Using rev-vdW-DF2 in VASP 6.6.1, we calculate the mean nearest-neighbour distance of 9 crystals of space group C2/m one by one until one comes within 0.0400 Å of 2.7388 Å.

Here are the candidates with their known mean atomic mass:

```
candidate  mean atomic mass (u)
Zr2TiTe6                 110.66
Sn3SeS2                   83.20
Ga6Te7Se2                 97.97
ZrSn2Se6                  89.16
NbSbSe4                   88.43
FeNi2Br6                  72.52
SiGe3O8                   31.16
Ga4In2Se9                 81.28
InB2N3                    29.74
```

For crystals of space group C2/m, earlier results suggest that the mean atomic mass and the mean nearest-neighbour distance tend to rise together: a higher mean atomic mass mostly means a larger mean nearest-neighbour distance. That guides which candidate to try.

1. First up is Zr2TiTe6, with a mean nearest-neighbour distance of 2.8384 Å.
2. That is too high, so we pick a crystal with a lower mean atomic mass next: ZrSn2Se6, whose mean atomic mass is 89.16 u. It gives 2.7173 Å.

So this crystal matches within the tolerance, and the search stops here.